Candidates among crystals of space group P3m1 that contain selenium for a chosen Debye temperature

Among 9 crystals of space group P3m1 that contain selenium, one with a Debye temperature of 216.0 K (tolerance 6.0 K) is sought. The Debye temperature is calculated candidate by candidate using PBE in VASP 6.6.1.

The candidates and their volume per atom, taken from earlier calculations, are shown below.

```
candidate   volume per atom (Å³)
MgZn2Te2Se                 28.95
Mg2SeS                     24.90
Zn2Hg2SeS3                 24.31
Hg4Te3Se                   35.40
Zn2Be2SeS3                 18.10
MgHg2Te2Se                 33.85
ZnHgTeSe                   30.06
BeCd2Te2Se                 29.38
MgCd2Te2Se                 33.30
```

Among crystals of space group P3m1 that contain selenium, a larger volume per atom has mostly gone with a lower Debye temperature in earlier results. The search uses this to pick the next candidate. The first candidate is Mg2SeS, with a Debye temperature of 294.6 K. Too high, so ZnHgTeSe is chosen next for its larger volume per atom of 30.06 Å³. Its result is 172.9 K. Drawing a straight line through the two latest results gives a volume per atom of about 28.23 Å³. MgZn2Te2Se, with 28.95 Å³, is the nearest of those remaining and gives 217.2 K. This is the crystal being sought, so the search ends here.